Which of 11 crystals that contain oxygen comes to a lattice thermal conductivity at 300 K of 89.42 W/(m K), within 2.00 W/(m K), is found by calculating the candidates one after another with r2SCAN in VASP. The starting point is the transverse speed of sound of each candidate, which earlier calculations have already supplied:

\begin{tabular}{lrr}
\hline
candidate & structure & transverse speed of sound (km/s) \\
\hline
SnO2 & rutile & 3.8 \\
ZrHfO4 & I4\_1/a & 2.9 \\
CaO & rock salt & 5.0 \\
SiO2 & rutile & 7.3 \\
SrO & rock salt & 3.5 \\
Al2O3 & R-3c & 6.5 \\
Zr3HfO8 & I-42m & 3.1 \\
TiO2 & I4\_1/amd & 4.0 \\
Rb2O & antifluorite & 1.6 \\
MgO & rock salt & 6.2 \\
HfO2 & Pca2\_1 & 3.4 \\
\hline
\end{tabular}

Previous results for crystals that contain oxygen point to a pattern. Those with a higher transverse speed of sound tend to have a higher lattice thermal conductivity at 300 K, and this pattern steers the search.

The first candidate is HfO2, whose lattice thermal conductivity at 300 K comes out at 11.26 W/(m K). This is too low, so the next candidate should have a higher transverse speed of sound: SiO2, with 7.3 km/s. It gives 88.36 W/(m K). That result lies within the tolerance, which makes this crystal the one being sought. The search ends after two runs.